The task in this entry is to find, among 14 crystals that contain magnesium, one whose band gap is 0.660 eV within 0.100 eV. Each candidate is calculated separately with RPBE in SIESTA. Before these calculations I relaxed the crystal structures with a different method, PBEsol. For every candidate I already have the mean atomic mass, as the following table shows.

| candidate | mean atomic mass (u) |
|---|---|
| Mg2HfTiO6 (I4mm) | 37.1 |
| MgSnO3 (R32) | 38.2 |
| Sr2MgB2O6 (C2/m) | 28.8 |
| MgHfS3 (P4mm) | 59.8 |
| Mg4ZnO5 (Immm) | 24.3 |
| MgScGaO4 (R3m) | 29.0 |
| Mg2ZnPb2 (P2/c) | 105.7 |
| Mg3ZnSi2Sn2O12 (R3) | 31.2 |
| MgTa2O6 (P4_2/mnm) | 53.6 |
| MgCd3Hg3Te7 (R3m) | 132.6 |
| Mg5TeS4 (R-3m) | 37.7 |
| MgZn3Si2Sn2O12 (R3) | 35.3 |
| MgAlInO4 (R3m) | 32.9 |
| Mg10AlAs (Amm2) | 28.7 |

Earlier results for crystals that contain magnesium show that those with a higher mean atomic mass mostly have a smaller band gap, and I use this to guide the choice.

The first candidate is Mg2HfTiO6, and its band gap comes out as 3.099 eV. Since the result lies above the target, I choose a candidate with a higher mean atomic mass. It is MgHfS3 (59.8 u), and the result is 0.671 eV. With this result the crystal matches the target, and I stop.